**A search among crystals that contain silicon for a given effective electron mass**

Which of 14 crystals that contain silicon has an effective electron mass of 0.443 mₑ, within 0.030 mₑ? The effective electron mass is calculated for one candidate at a time with r2SCAN in VASP 6.6.1.

Earlier calculations provide the band gap of every candidate. The table shows them.

```
candidate   structure  band gap (eV)
Rb8SiGeO8          P1          3.035
Ga2CdSiAs4      I-42m          0.779
K2CaSiO4        I-42m          3.949
SiGeP2O          P2_1          1.500
SiSn2PbO8          P2          1.464
Ti2Pt2SiGe        R3m          1.101
ZrSi3O8          Immm          3.770
HfSiGeSnO8       Cmmm          2.701
SiSn2N4        spinel          2.040
Cd4SiGeO8        P2/m          1.381
HfSiO4           R-3m          2.203
ZrSiGe2O8          Pm          2.113
K3SiF7         P4/mbm          7.149
Si3SnO8          Fmm2          4.225
```

Earlier results for crystals that contain silicon show that a larger band gap mostly goes with a larger effective electron mass. This guides the choice among the candidates.

First comes SiSn2N4, with an effective electron mass of 0.209 mₑ. Since this falls short of the target, the search moves to a larger band gap. Rb8SiGeO8 has 3.035 eV and gives 0.425 mₑ. This is the crystal that was sought. The search ends.